Which of 8 crystals that contain phosphorus has an effective electron mass of 0.364 mₑ, within 0.007 mₑ? The effective electron mass is calculated for one candidate at a time with HISS in the unnamed code.

Earlier calculations give the minimum direct gap of each candidate. They are listed below.

```json
[
  {"candidate": "Al2Ga4P3N3", "structure": "P3m1", "minimum direct gap (eV)": 0.56},
  {"candidate": "In6SbAs4P", "structure": "P3m1", "minimum direct gap (eV)": 0.36},
  {"candidate": "Cu3P", "structure": "ReO3 type", "minimum direct gap (eV)": 1.60},
  {"candidate": "IrGeP", "structure": "Pmn2_1", "minimum direct gap (eV)": 1.35},
  {"candidate": "Al2GaIn2P5", "structure": "R3m", "minimum direct gap (eV)": 2.43},
  {"candidate": "Ag3P", "structure": "ReO3 type", "minimum direct gap (eV)": 2.10},
  {"candidate": "Na3P", "structure": "ReO3 type", "minimum direct gap (eV)": 1.27},
  {"candidate": "Al2Ga4Sb3P3", "structure": "P3m1", "minimum direct gap (eV)": 0.53}
]
```

The choice is guided by earlier results for crystals that contain phosphorus. In these, a larger minimum direct gap mostly comes with a larger effective electron mass.

The first run is for Al2Ga4Sb3P3. Its effective electron mass is 0.202 mₑ. This is too low. A crystal with a larger minimum direct gap is next: IrGeP, with 1.35 eV. It gives 0.588 mₑ. Too high. Al2Ga4P3N3 is chosen next for its smaller minimum direct gap of 0.56 eV. The result is 0.207 mₑ. The value falls short. Moving to a larger minimum direct gap, the next candidate is Na3P (1.27 eV). It gives 0.266 mₑ. Search closed without a match after four runs. The results so far and the search rule put the wanted minimum direct gap between 1.27 eV and 1.35 eV. No untried candidate has a minimum direct gap in that interval. The closest result was that of Na3P, at 0.266 mₑ.